Among 10 crystals that contain ruthenium, we want one with a longitudinal speed of sound of 4.7 km/s, accepting a deviation of up to 0.1 km/s. The candidates are run one by one with PBEsol in CP2K 2026.2. The following table lists the mean atomic mass of each candidate, known before the search.

| candidate | structure | mean atomic mass (u) |
|---|---|---|
| CaRu4Sb12 | Im-3 | 112.1 |
| RuSn2 | I4/mcm | 112.8 |
| AlRu | CsCl type | 64.0 |
| TaCoIrRu | Pmmm | 133.3 |
| TiRu | CsCl type | 74.5 |
| RhRu3 | P-6m2 | 101.5 |
| AlRu2Mo | Heusler | 81.3 |
| Al2RhRu | P4/mmm | 64.5 |
| NbCo2Ru | P4/mmm | 78.0 |
| RuBiO3 | R3c | 71.6 |

A useful guide comes from earlier results for crystals that contain ruthenium: where the mean atomic mass is higher, the longitudinal speed of sound is mostly lower.

1. For the first candidate, AlRu, the result is 6.8 km/s.
2. Since the value is too high, we picked RuSn2, which has a higher mean atomic mass of 112.8 u. The result is 4.7 km/s.

This is within the tolerance, so this crystal is the one sought.